# Which of the crystals of space group Cm that contain arsenic has the wanted mean nearest-neighbour distance

The task is to find, among 15 crystals of space group Cm that contain arsenic, a crystal with a mean nearest-neighbour distance of 2.723 Å, to within 0.030 Å. Each candidate is calculated separately with MACE-MPA-0 in MACE.

Below, the candidates are listed with their known mean atomic mass.

| candidate | mean atomic mass (u) |
|---|---|
| Al2Ga4As3P3 | 54 |
| Lu2TaAsO8 | 61 |
| In4SbAs3 | 101 |
| AlGaIn2SbAs3 | 84 |
| GaB5Sb2As4 | 56 |
| Al3Ga2AsN6 | 32 |
| ReMoAs2P2 | 82 |
| GaB5Sb5As | 67 |
| Al3Sb3As4P2 | 67 |
| VMoGe3As | 73 |
| Ga8SbAsP6 | 59 |
| Ga2B3As2N3 | 36 |
| Ga2In4As3P3 | 76 |
| Ga4SbAs2P | 73 |
| Al8In2Sb2As3P5 | 53 |

For crystals of space group Cm that contain arsenic, earlier results link a higher mean atomic mass to a larger mean nearest-neighbour distance in most cases. The choice of candidates follows this rule.

We start with GaB5Sb5As and obtain a mean nearest-neighbour distance of 2.263 Å. The value is too low. AlGaIn2SbAs3, with a higher mean atomic mass of 84 u, comes next and gives 2.575 Å. We need a higher value and therefore a higher mean atomic mass. The next candidate, In4SbAs3 (101 u), yields 2.703 Å. The search ends with this crystal, which meets the target after three runs.